**Crystals that contain magnesium: selection by minimum direct gap**

Question: which of 13 crystals that contain magnesium has a minimum direct gap of 3.3 eV, within 0.2 eV? The minimum direct gap is calculated with evGW0@r2SCAN in VASP 6.6.1, one candidate at a time. Structures had been relaxed with r2SCAN before these calculations.

The mean atomic mass of each candidate is already known:

```
candidate	structure	mean atomic mass (u)
MgZn3Te2Se2	P3m1	79.20
MgO	rock salt	20.15
MgCN2	R-3m	16.08
Na2Mg2SbP	P4mm	41.22
MgZn3Te4	P3m1	91.36
MgHfN2	P3m1	57.70
MgZn3Se4	P3m1	67.04
MgZn3S4	P3m1	43.59
K2Mg2SbP	P4mm	46.59
MgTiN2	P3m1	25.05
Rb2Mg2SbP	P4mm	62.05
MgSe	P4_2/mnm	51.64
MgSnPbTe3	P3m1	122.17
```

Earlier results for crystals that contain magnesium show that those with a higher mean atomic mass mostly have a smaller minimum direct gap. This guides the choice. First candidate: Na2Mg2SbP, with 1.9 eV. To raise the result, the next crystal has a lower mean atomic mass: MgO, 20.15 u, giving 8.2 eV. Too high, so next a crystal with a higher mean atomic mass: MgTiN2, at 25.05 u. It gives 3.2 eV. This crystal meets the target 3.3 eV, and the search ends.